At which biaxial strain in the (001) plane does the density of AlGa4As4P (Cm) reach 4.64 g/cm³, within 0.01 g/cm³? This is answered with PBEsol calculations in the unnamed code. The available settings are 0, +0.75, +1.5 and +2.25 %. Runs at other values are not possible.

The first run, at 0 %, gives 4.77 g/cm³. The value so far is too high. Since stretching a crystal usually lowers its density, the next setting should lie on the side that corrects this, so the next run uses +0.75 %. It gives 4.73 g/cm³. A linear estimate through the two latest runs points to about +2.44 %. Taking the nearest setting, +2.25 %, we obtain 4.64 g/cm³. The result falls within the tolerance. No further runs are needed.